### Searching crystals that contain titanium for a target formation energy

The search covers 14 crystals that contain titanium. The goal is a formation energy of -1.0141 eV/atom, within 0.1000 eV/atom. One by one, candidates get a PBEsol calculation in GPAW.

For each candidate, the mean nearest-neighbour distance comes from earlier calculations. They are listed here.

| candidate | structure | mean nearest-neighbour distance (Å) |
|---|---|---|
| Ti2Nb2CN3 | I4/mmm | 2.140 |
| Zr3TiO8 | Pmm2 | 1.996 |
| Zr2Ti3N5 | C2/m | 2.126 |
| Ti2RuSeS2 | C2 | 2.411 |
| HfTiSi2Ge2 | C2 | 2.621 |
| Zr2TiN3 | I4/mmm | 2.171 |
| TiCdAs2 | R3m | 2.460 |
| ZrTi2TaSi4 | Pm | 2.503 |
| ZrHfTiSiO8 | P2 | 1.883 |
| TiPdSi2 | P2_1/m | 2.422 |
| CsTiTlF6 | P3m1 | 2.112 |
| Ti2W3CN4 | P3m1 | 2.136 |
| ZrHfTiPb3O9 | P3m1 | 2.073 |
| Ti3NbAl12 | Im-3m | 2.786 |

Among crystals that contain titanium, a larger mean nearest-neighbour distance mostly goes with a higher formation energy, according to earlier results. The search uses this to pick the next candidate. First up is ZrHfTiSiO8, with a formation energy of -3.1217 eV/atom. The result is below the target. We turn to a crystal with a larger mean nearest-neighbour distance: TiPdSi2, at 2.422 Å. Its result is -0.5508 eV/atom. A straight line through the last two results puts the target at a mean nearest-neighbour distance of about 2.325 Å. Of the crystals left, Ti2RuSeS2 comes closest, at 2.411 Å. It gives -0.9714 eV/atom. So the search has found its crystal. It took three runs.